The search is for a crystal among 12 films that contain tellurium whose ionisation energy is 5.4 eV, within 0.1 eV. Candidates are calculated one at a time with LDA in CP2K 2026.2. Earlier calculations give the mean nearest-neighbour distance of each candidate, as listed below.

```
candidate          crystal structure                     film  mean nearest-neighbour distance (Å)
Cd3TeSe2(10-10)                    –  11 Å, Te at the surface                                2.626
GeTe(11-20)                        –   8 Å, Ge at the surface                                2.761
ZnTe(110)                zinc blende                   12.8 Å                                2.578
Hg2TeS(11-20)                    R3m                    4.4 Å                                2.530
Sn3Te2Se(010)                   C2/m                   13.1 Å                                2.862
Sc2GeTe4(100)                  I-4m2                    5.8 Å                                2.737
ZnCdTe2(11-20)                  P3m1                    4.4 Å                                2.591
Ga2Cu2Te3S(110)                    –    8 Å, S at the surface                                2.395
Cd2HgTe2Se(11-20)               P3m1                    4.5 Å                                2.650
Ge3Pb2Te5(11-20)                   –  10 Å, Pb at the surface                                2.813
GeSnTeSe(11-20)                  R3m                    4.2 Å                                2.646
GeSnTe2(11-20)                     –   8 Å, Sn at the surface                                2.855
```

Previous results for films that contain tellurium show mean nearest-neighbour distance and ionisation energy mostly moving in opposite directions, those with a larger mean nearest-neighbour distance having a lower ionisation energy. This guides the selection.

1. The calculation for the first candidate, Cd3TeSe2(10-10), yields 5.2 eV.
2. Too low a result calls for a smaller mean nearest-neighbour distance. The choice falls on Hg2TeS(11-20), whose mean nearest-neighbour distance is 2.530 Å, and it gives 5.4 eV.

This crystal is therefore the one sought, and the search ends.